The question is which of 11 crystals of space group R-3m has a maximum zone-centre phonon frequency without LO shift of 759 cm⁻¹, within 20 cm⁻¹. The maximum zone-centre phonon frequency without LO shift is calculated with MACE-MPA-0 in MACE, one candidate after the other.

The table lists the mean nearest-neighbour distance of each candidate from earlier calculations.

| candidate | mean nearest-neighbour distance (Å) |
|---|---|
| Ti2CO | 2.1333 |
| Zn12WMo | 2.7167 |
| Zr3Hf4N7 | 2.2591 |
| Ga3AlN4 | 2.1000 |
| Zr4HfO10 | 2.2163 |
| ZnSnSe2 | 2.8015 |
| HfNbC2 | 2.2761 |
| ZrSn3S8 | 2.5956 |
| Y4AlN5 | 2.3640 |
| VNiSi4 | 2.3647 |
| Al4C3 | 1.9761 |

Earlier results for crystals of space group R-3m show that those with a larger mean nearest-neighbour distance mostly have a lower maximum zone-centre phonon frequency without LO shift. This guides the choice. First we calculate Y4AlN5. The maximum zone-centre phonon frequency without LO shift is 579 cm⁻¹. Too low. We pick a candidate with a smaller mean nearest-neighbour distance, Ga3AlN4 (2.1000 Å). The result is 675 cm⁻¹. The result is below the target. Next is Al4C3, whose mean nearest-neighbour distance is smaller, at 1.9761 Å. It gives 768 cm⁻¹. This is the one that was looked for. The search stops after three runs.